The question is which of 9 crystals of space group R3m that contain sulfur has an effective hole mass of 0.151 mₑ, within 0.010 mₑ. We calculate the effective hole mass one candidate at a time with PBEsol in FLEUR. For each candidate, the band gap from earlier calculations is listed below.

\begin{tabular}{lr}
\hline
candidate & band gap (eV) \\
\hline
B2CS & 0.8 \\
MgHgS2 & 0.7 \\
Cd2SeS & 0.6 \\
Zn4CdS5 & 1.5 \\
ZnHgS2 & 0.3 \\
Be3CdSe3S & 2.5 \\
Zn3CdSe3S & 1.1 \\
Zn2AlInP2S2 & 0.9 \\
YAgTeS & 1.0 \\
\hline
\end{tabular}

Within crystals of space group R3m that contain sulfur, the effective hole mass is mostly larger when the band gap is larger, based on earlier results. We lean on that here.

Starting with Zn2AlInP2S2, we get an effective hole mass of 0.290 mₑ. Too high. Next is Cd2SeS, whose band gap is smaller at 0.6 eV, and it gives 0.191 mₑ. Above target, so on to ZnHgS2, where the band gap is smaller (0.3 eV). It gives 0.145 mₑ. That matches the target of 0.151 mₑ, and the search ends with this crystal.